Here the search is over 12 crystals that contain lanthanum for a formation energy of -3.44 eV/atom, allowing 0.10 eV/atom. The calculations are done one at a time with vdW-DF in SIESTA 5.4.2. For each candidate, the known mean atomic mass is given in the following table.

| candidate | structure | mean atomic mass (u) |
|---|---|---|
| LiLaAg | P-6m2 | 84.6 |
| LaAlO3 | I4/mcm | 42.8 |
| LaLuO3 | I4/mcm | 72.4 |
| LaGaO3 | I4/mcm | 51.3 |
| LaSO | Cmce | 62.3 |
| LaTiO3 | I4/mcm | 47.0 |
| LaAu | Cmcm | 167.9 |
| LaMg3 | Fm-3m | 53.0 |
| LaAuS2 | Pnnm | 100.0 |
| LaScO3 | I4/mcm | 46.4 |
| LaNiAg | P-6m2 | 101.8 |
| LaAuSe2 | Pnnm | 123.5 |

Among crystals that contain lanthanum, the earlier results show a trend: a higher mean atomic mass mostly comes with a higher formation energy. This tells us where to look.

The first candidate, LaMg3, gives -0.13 eV/atom.

Too high, so the next choice is LaAlO3, whose mean atomic mass is lower at 42.8 u. The result is -3.54 eV/atom.

This crystal matches the target within tolerance, which ends the search.